The minimum direct gap of ZnTe (zinc blende) as a function of shear strain between [001] and [110]

Calculations with LDA, done in VASP 6.6.1, are used to find the shear strain between [001] and [110] at which the minimum direct gap of ZnTe (zinc blende) comes to 1.21 eV, within a tolerance of 0.01 eV. For reference, the available settings are 0, +2.25, +4.5 and +6.75 %, and no others.

A first run is made at 0 %. The result is 1.29 eV.

A value above the target at the outermost setting leaves settings on one side only. The next, +2.25 %, yields 1.21 eV. The result meets the target within the tolerance, which ends the search after two runs.